# The density of H5C5N3O (P-1) as a function of pressure

For H5C5N3O (P-1), the density depends on the pressure. We look for the setting that gives 1.71 g/cm³, within 0.02 g/cm³, using rVV10 in the unnamed plane-wave code. Only a fixed set of settings can be run: 0, 2, 4, 6 and 8 GPa.

At 4 GPa, the starting point, the value comes out as 1.82 g/cm³. Here the result is too high. Since pressure raises the density, we can tell where to look rather than guess. The next run uses 0 GPa, and it yields 1.56 g/cm³. The last two runs define a straight line. It meets the target at about 2.3 GPa, so we take the nearest setting, 2 GPa. The result is 1.71 g/cm³. This meets the target of 1.71 g/cm³ within the tolerance. The search took three runs.